### Matching a wanted mean nearest-neighbour distance within a set of crystals that contain nickel

Among 11 crystals that contain nickel, one with a mean nearest-neighbour distance of 2.499 Å, within 0.010 Å, is sought. Calculations with PBE in VASP 6.6.1 are run one candidate at a time.

The table below gives the mean atomic mass of each candidate, which is already known.

| candidate | structure | mean atomic mass (u) |
|---|---|---|
| FeCo2Ni | R3m | 58 |
| BaNi2AsP | Cmme | 72 |
| Ni3Pd3Sn2 | Pmm2 | 92 |
| Co3NiSi8 | C2/m | 38 |
| In2NiCu2Au | P-6m2 | 102 |
| Zn4Ni5Sn | P4/mmm | 67 |
| Co2NiRuSi8 | Cm | 42 |
| Mn2Fe3Ni5 | P2/m | 57 |
| CdNi2Ag2Ge | P-6m2 | 86 |
| Al3In3Ni4 | P2/m | 66 |
| Cd4Ni2Te3Se3 | Pm | 99 |

Among crystals that contain nickel, a higher mean atomic mass mostly goes with a larger mean nearest-neighbour distance. This follows from earlier results and guides the search.

The first candidate is Al3In3Ni4. Its mean nearest-neighbour distance comes out at 2.479 Å.

This is too low, so the next candidate has a higher mean atomic mass: BaNi2AsP, with 72 u. It gives 2.500 Å.

The result is close enough to the target of 2.499 Å. This crystal is the answer, found after two runs.